# How to find the biaxial strain in the (0001) plane that gives ZrAs (P6_3/mmc) a wanted density

Our question is simple to state: what biaxial strain in the (0001) plane brings the density of ZrAs (P6_3/mmc) to 6.62 g/cm³, to within 0.01 g/cm³? Calculations with MACE-MPA-0 in MACE will tell us. Runs are available at 0, +1.2, +2.4 and +3.6 % and at no other settings.

The first run, at 0 %, gives 6.72 g/cm³. The value so far is too high. We know that stretching a crystal usually lowers its density, so the next setting to try is +1.2 %. It gives 6.63 g/cm³. At +1.2 % we get 6.63 g/cm³, which meets the target. The search needed two runs.